For Fe2Co3Ni3 (Pmmm), we want a density of 8.61 g/cm³ (within 0.01 g/cm³) and ask which strain along [100] under uniaxial stress gives it. Calculations with MEAM in LAMMPS were used to find out. The runs were limited to -2.4, -1.2, 0, +1.2 and +2.4 %, so no other settings were available to us.

We started at −2.4 % and got 8.64 g/cm³. So far the value is too high. We know that stretching a crystal usually lowers its density, so the next step was 0 %, which gave 8.58 g/cm³.

Following a straight line through the two latest points, the target should be at roughly −1.2 %. At −1.2 %, the closest setting available, we get 8.61 g/cm³. That is within the tolerance, so the search stops here.